Goal: find the volume per atom at which BP (zinc blende) has a pressure of −5.6 GPa (±0.8 GPa). All runs used HSE06 in VASP 6.6.1. Runs are only available at 10.886, 11.234, 11.581 and 11.929 Å³.

A first run at 11.234 Å³ gives 5.0 GPa. Since a smaller volume means a higher pressure and the value so far is too high, 11.581 Å³ is the next setting to try. It gives −0.6 GPa. The last two runs, joined by a straight line, put the target near 11.89 Å³. The closest available, 11.929 Å³, gives −5.4 GPa. This is within the tolerance, and the search is done.